Among 12 crystals of three elements I want to find one with a minimum direct gap of 0.85 eV, within 0.10 eV. The minimum direct gap is computed with PBEsol+D3(BJ) in GPAW 26.7.0 for one candidate after another. For the structures I relied on a prior relaxation with PBEsol, a separate method from the one behind these numbers. The table below lists the mean atomic mass of each candidate, which is already known.

| candidate | structure | mean atomic mass (u) |
|---|---|---|
| NaNO3 | R-3c | 17 |
| SrCaH4 | Pmn2_1 | 22 |
| Cs6Br4O | R-3c | 103 |
| ZnSiN2 | P3m1 | 30 |
| GaInP2 | P3m1 | 62 |
| Mg3TeC | Pm-3m | 43 |
| ZnGeO3 | R-3 | 37 |
| MgSiAs2 | I-42d | 51 |
| CsS3Cl | R3m | 53 |
| MgCd5O6 | P31m | 57 |
| In6AsP5 | Pm | 77 |
| KClO3 | P2_1/m | 25 |

Within crystals of three elements, earlier results point to a trend: the mean atomic mass and the minimum direct gap mostly move in opposite directions. I choose the next candidate with this in mind. My first choice is ZnGeO3, with a result of 2.45 eV. Since the value lies above the target, I choose a crystal with a higher mean atomic mass. This is GaInP2 (62 u), which gives 0.65 eV. A linear estimate from the last two runs gives a mean atomic mass of about 59 u. The closest candidate still available is MgCd5O6, at 57 u, and it comes out at 0.16 eV. This goes against the rule of thumb: MgCd5O6 takes me further from the target. So the mean atomic mass is not the whole story, and I keep going. Since the value lies below the target, I choose a crystal with a lower mean atomic mass. This is Mg3TeC (43 u), which gives 0.91 eV. That meets the target 0.85 eV within the tolerance, so the search ends with this crystal.